## BaTe (rock salt): adjusting thickness of a film with (110) faces to reach a target band gap

Target: a band gap of 2.27 eV for BaTe (rock salt), with a tolerance of 0.06 eV. The setting to vary is the thickness of a film with (110) faces, and the calculations use PBEsol in Quantum ESPRESSO. Only the settings 4.9, 9.8, 14.7 and 19.7 Å are available, so the search is limited to these values.

The search opens with a run at 9.8 Å, which gives 1.47 eV. Too low so far. To learn which way to move, we add a run at 19.7 Å, which gives 1.18 eV. The last step went the wrong way, so the next run is on the other side, at 4.9 Å. It gives 2.29 eV. This meets the target of 2.27 eV within the tolerance. The search is complete.